This search looks for the biaxial strain in the (001) plane that gives Co2SiO4 (spinel) a density of 5.31 g/cm³, within 0.02 g/cm³. Each run is a calculation with rigid-ion Morse in LAMMPS 22 Jul 2025. The calculations could be run only at -3, -1.5, 0, +1.5 and +3 %.

At 0 %, the first calculation yields 5.14 g/cm³. A known effect guides the next step: stretching a crystal usually lowers its density. The value so far is too low. So the search moves to −3 %. That run gives 5.31 g/cm³. That is within the tolerance, so the search ends here.